## Finding the pressure that gives Bi5Sb3 (R3m) a chosen density

Let me now determine at which pressure the density of Bi5Sb3 (R3m) equals 8.683 g/cm³ to within 0.070 g/cm³. I calculate it with MACE-MPA-0, running MACE. For this question I work with the settings 0, 1.5, 3 and 4.5 GPa only, because those are the ones at which a run can be done.

At 0 GPa I obtain 8.268 g/cm³. The current result is too low. I use the fact that pressure raises the density, so 1.5 GPa is the natural next step. It gives 8.656 g/cm³. This is close enough to the target of 8.683 g/cm³, and the search ends after two runs.